We sought the biaxial strain in the (0001) plane at which the density of Al2GaAs3 (P3m1) reaches 4.26 g/cm³, within 0.01 g/cm³, using revPBE+D3(BJ) calculations in VASP 6.6.1. Runs are available at 0, +0.5, +1 and +1.5 % and at no other settings.

A calculation at 0 % gives a value of 4.29 g/cm³.

The current value is too high. As stretching a crystal usually lowers its density, the appropriate next setting is +0.5 %, and this yields 4.26 g/cm³. As this falls within the tolerance, the search stops, having taken two runs in total.